## Selecting from crystals of space group Pmm2 by density

Sought: a crystal among 13 crystals of space group Pmm2 with a density of 3.95 g/cm³, to within 0.30 g/cm³. Calculations use PBEsol in VASP, one candidate after another. The known mean atomic masses of the candidates are listed below.

```
candidate,mean atomic mass (u)
Sc2AlInN4,36
InCo3Au3Sn,125
Na2Mg2CS,23
TiTaGe2,94
Na2ZnGeO4,31
GaIn5SbP5,77
ZrGeSnC,74
BaCaAsI,95
Ti2TaNbN4,53
ZrNiSi2,52
TaNb3BiAsP2,101
HgPbTeS,142
BaCaNb2O6,46
```

For crystals of space group Pmm2, earlier results show that the density is mostly higher when the mean atomic mass is higher, so the next candidate is chosen with that in mind.

The first calculation, for InCo3Au3Sn, gives 12.34 g/cm³.

That is too high, so a crystal with a lower mean atomic mass comes next: Na2ZnGeO4, with 31 u. It gives 4.89 g/cm³.

Since the value is too high, Na2Mg2CS follows, with its lower mean atomic mass of 23 u. The result is 1.87 g/cm³.

No untried candidate has a mean atomic mass between 23 u and 31 u, which is where the results so far and the search rule put the wanted crystal. The search therefore stops. Its closest result was 4.89 g/cm³, for Na2ZnGeO4.